This search looks for a crystal with a volume per atom of 21.71 Å³, within 0.60 Å³, among 12 crystals that contain selenium. Each candidate is calculated separately with PBE as implemented in VASP 6.6.1.

The following table lists the mean atomic mass, already known, for each candidate.

| candidate | mean atomic mass (u) |
|---|---|
| Pt2Te2SeS (Pm) | 126.1 |
| ZnCd2Te2Se (P3m1) | 104.1 |
| EuGa2Se2S2 (Pm) | 73.4 |
| TaNbSe5 (I4mm) | 95.5 |
| Cd3HgTe3Se (Cm) | 124.9 |
| Pd4Se7S (R3) | 84.2 |
| Ga2In3Te3Se2 (C2/m) | 102.5 |
| Ba2SeS (P4/mmm) | 96.4 |
| MgHgTeSe (P3m1) | 107.9 |
| Zn2SeS (Pmc2_1) | 60.4 |
| V4SeS7 (R3m) | 42.3 |
| Mn3SeS2 (I-4m2) | 51.3 |

The selection relies on a trend seen in earlier results for crystals that contain selenium: a higher mean atomic mass mostly accompanies a larger volume per atom. EuGa2Se2S2 is calculated first. Its volume per atom is 25.28 Å³. This is above the target, so a crystal with a lower mean atomic mass is taken next: Zn2SeS, with a mean atomic mass of 60.4 u. It gives 21.86 Å³. The value is within the tolerance of the target, so this is the crystal that was looked for, and two runs were needed.